Calculations with PBEsol in GPAW 26.7.0 were used to determine the thickness of a film with (100) faces at which the minimum direct gap of InTlS2 (I4/mcm) reaches 1.41 eV, within 0.02 eV. The crystal structures had been relaxed with r2SCAN before these calculations. No settings other than 3.9, 7.7, 11.6 and 15.5 Å were considered in the calculations.

At 11.6 Å, the first run yields 0.98 eV. The value is too low. Since one run does not show which way to go, a second run is made at 7.7 Å. It gives 1.32 eV. The last step was in the right direction but insufficient, so the search is continued at 3.9 Å, where 1.41 eV is obtained. This value lies within the tolerance, so the search was concluded after three runs.